The search covers 11 crystals that contain aluminium. Goal: a transverse speed of sound of 4.1 km/s, within 0.1 km/s. Each candidate is run separately with MACE-MPA-0 in MACE 0.3.16.

The mean nearest-neighbour distance of every candidate is known from earlier calculations and listed below.

| candidate | structure | mean nearest-neighbour distance (Å) |
|---|---|---|
| Zn2AlAgTe4 | I-42m | 2.69 |
| Sc2AlGa3N6 | Cm | 1.97 |
| Al8Co3Ni2Cu3 | Pmm2 | 2.48 |
| La2ScAlO6 | Fm-3m | 2.08 |
| AlIn5P6 | P-4m2 | 2.54 |
| AlIn2AsP2 | P3m1 | 2.50 |
| Y3Sc2AlN6 | C2/m | 2.25 |
| AlGa2InSb4 | R3m | 2.70 |
| CrAl5 | P6_322 | 2.71 |
| AlIn2As2P | Cm | 2.48 |
| Hf2AlCuO6 | R3 | 1.99 |

In earlier results on crystals that contain aluminium, mean nearest-neighbour distances and transverse speeds of sound mostly move in opposite directions: a larger mean nearest-neighbour distance, a lower transverse speed of sound. That guides the choice.

1. To begin, La2ScAlO6 was calculated. It gives 3.9 km/s.
2. Too low. A crystal with a smaller mean nearest-neighbour distance comes next: Hf2AlCuO6, at 1.99 Å. It gives 2.9 km/s.
3. Against the tendency, Hf2AlCuO6 landed further from the target. Clearly mean nearest-neighbour distance alone does not decide. To bring the value up, the next candidate has a smaller mean nearest-neighbour distance: Sc2AlGa3N6 (1.97 Å). It returns 4.0 km/s.

With this result, the crystal sought is identified.